The task is to find, among 11 crystals that contain titanium, a crystal with a density of 4.716 g/cm³, within 0.300 g/cm³. We calculate the density for one candidate after another, with PBEsol+D3 in GPAW 26.7.0.

For every candidate the mean atomic mass is known in advance, as listed below.

| candidate | mean atomic mass (u) |
|---|---|
| TiO (Pm-3m) | 31.9 |
| TiRh3 (Cu3Au type) | 89.1 |
| BaTiO3 (Amm2) | 46.6 |
| TiSe (NiAs type) | 63.4 |
| TiB2 (P6/mmm) | 23.2 |
| TiAl3 (Pmm2) | 32.2 |
| TiTeSe (P3m1) | 84.8 |
| Ti3Nb (Cu3Au type) | 59.1 |
| Ti3Sn (Fm-3m) | 65.6 |
| Ti3Ta (Fm-3m) | 81.1 |
| TiAu (P4/nmm) | 122.4 |

To choose among the candidates, we use a trend seen in earlier results for crystals that contain titanium: those with a higher mean atomic mass mostly show a higher density. The calculation for Ti3Nb comes first and gives 6.038 g/cm³. This is too high, so we turn to a crystal with a lower mean atomic mass: BaTiO3, whose mean atomic mass is 46.6 u. It gives 6.127 g/cm³. The result for BaTiO3 moved away from the target, against the rule of thumb, so the mean atomic mass is not all that counts. We continue the search. Since the value is too high, the next candidate should have a lower mean atomic mass. We take TiO, with 31.9 u, which gives 4.892 g/cm³. This is close enough to the target, so we have found the crystal in question.